### Screening crystals that contain carbon by Young's modulus

Here the target is a Young's modulus of 150.55 GPa, within 10.00 GPa. There are 9 crystals that contain carbon to choose from. We work through them one at a time with PET-OMat-S in UPET. The table shows the formation energy for every candidate, taken from earlier calculations.

```
candidate          formation energy (eV/atom)
Ti4ZnGaC2 (P-6m2)                       −0.69
Si5Ge3Sn3C5 (R3m)                        0.47
HfTi2CN2 (Immm)                         −1.51
Ta2Mo4CN5 (P3m1)                        −0.54
TaNb2CN2 (C2)                           −0.91
ZrHf2CN2 (P-3m1)                        −1.58
Hf2Ti2CN3 (R3m)                         −1.58
Al3Ga5C6 (Pm)                            0.28
TaWCN (P4/mmm)                          −0.24
```

We use a rule from earlier results for crystals that contain carbon. A higher formation energy usually comes with a lower Young's modulus. This guides the choice.

Start with Hf2Ti2CN3. The calculated Young's modulus is 387.95 GPa. This is above the target. Next comes TaWCN, whose formation energy is higher: −0.24 eV/atom. It gives 320.64 GPa. A higher formation energy should bring the value down. So we try Si5Ge3Sn3C5, at 0.47 eV/atom. The result is 156.12 GPa. That matches 150.55 GPa. The search ends after three runs.